This study searches for the pressure that brings the lattice parameter c of Cu5AuSn6 (P-3m1) to 15.144 Å, to within 0.020 Å, using r2SCAN calculations in VASP. Only the settings 0, 2, 4 and 8 GPa were available for the runs.

We start at 0 GPa, where the calculation yields 15.348 Å. At this point the result is too high. It is known that pressure usually shortens the lattice parameters. This points the search toward 4 GPa, where the value is 15.136 Å. This is within the tolerance of the target, so the search ends here.